## Share of Cs replaced by Rb needed to reach a target mean nearest-neighbour distance in CsF (rock salt)

We look for the share of Cs replaced by Rb at which the mean nearest-neighbour distance of CsF (rock salt) equals 2.9437 Å, allowing a tolerance of 0.0090 Å. The answer comes from calculations with PBEsol in VASP. The runs were limited to 0, 25, 50, 75 and 100 %, and any answer has to be chosen from among these settings.

A first calculation at 100 % yields 2.8048 Å.
Run one used an extreme setting and fell short of the target. With only one direction left to try, 75 % came next and gave 2.8571 Å.
A linear estimate from the last two results puts the target near 34 %. We run the closest available setting, 25 %, and obtain 2.9430 Å.
Since this lies within the tolerance, the search is finished.